Calculations with PBE, run in GPAW 26.7.0, were set up to find the biaxial strain in the (11-20) plane at which the strain normal to the plane of GaCuSeS (P3m1) reached 0.55 %, give or take 0.10 %. Only a fixed set of settings was available for the simulations: -1, -0.5, +0.5 and +1 %.

Starting at +1 %, the calculation returned −1.03 %.

The value so far was too low. Since a crystal that is stretched in a plane usually gets thinner across it, the next run used −0.5 %, which gave 0.54 %.

This result fell within the tolerance, so no further runs were needed. In all, the search took two runs.